The task for YbH2 (Pnma) is to find the strain along [100] under uniaxial stress that brings its density to 8.642 g/cm³, within 0.010 g/cm³, using MACE-MPA-0 calculations in MACE. We can run at -2, -1, 0, +1 and +2 %, with nothing in between.

Run 1, at 0 %, comes out at 8.599 g/cm³. Current result is too low, and stretching a crystal usually lowers its density. That points to −2 %, which comes out at 8.694 g/cm³. From the last two runs, a linear estimate gives roughly −0.9 %. The closest setting that can be run is −1 %, and it yields 8.647 g/cm³. That is within tolerance, so the search stops here.